Screening crystals that contain indium for a target formation energy

The task is to find, among 14 crystals that contain indium, a crystal whose formation energy is -2.602 eV/atom to within 0.100 eV/atom. Each candidate is calculated separately using CP2K 2026.2 with PBE.

The candidates are listed below with their known values of mean atomic mass.

| candidate | mean atomic mass (u) |
|---|---|
| Hf3Ta9In10 (C2/m) | 150.56 |
| SrLiIn3P4 (P-43m) | 62.55 |
| InCu3O2 (R-3m) | 56.24 |
| Al5InWO12 (P1) | 32.92 |
| In2AsP (R3m) | 83.88 |
| LiIn2Cu3 (P-3m1) | 71.20 |
| Zr2InS3 (P-3m1) | 65.57 |
| TiIn (P4/mmm) | 81.34 |
| LuIn2N3 (Immm) | 74.44 |
| InGe2BiP4 (I-4) | 74.12 |
| AlGaIn4Sb6 (Pm) | 107.21 |
| In2NiCu2Au (P-6m2) | 102.07 |
| InClO (Fddd) | 55.42 |
| NaInF4 (R-3m) | 35.63 |

I used a trend from earlier results for crystals that contain indium. Those with a higher mean atomic mass mostly also have a higher formation energy.

First I calculated SrLiIn3P4, and the formation energy is -0.419 eV/atom. Since the result is too high, I moved to Al5InWO12, whose mean atomic mass is lower at 32.92 u. The result is -2.537 eV/atom. This is the crystal I was looking for, so the search ends after two runs.